# Finding the pressure that gives SiGe (zinc blende) the wanted minimum direct gap

We want to find the pressure at which SiGe (zinc blende) has a minimum direct gap of 2.749 eV, give or take 0.030 eV. To find it, we run GLLB-SC in GPAW. We took the structures as relaxed with r2SCAN and then ran the calculations on them. We can only run the calculation at a fixed set of settings, namely 0, 1.5, 3, 4.5 and 6 GPa.

The first run, at 0 GPa, gives 2.283 eV. So the opening run was at the edge of the range, and it gave too low a value. There is no room to go further out, which means every remaining candidate is on one side. We take 3 GPa next and get 2.601 eV.

Using a straight line through the two latest runs, we'd expect the target at about 4.4 GPa. We run the nearest setting, 4.5 GPa, and get 2.746 eV. So the result falls within the tolerance, and the search is finished after three runs.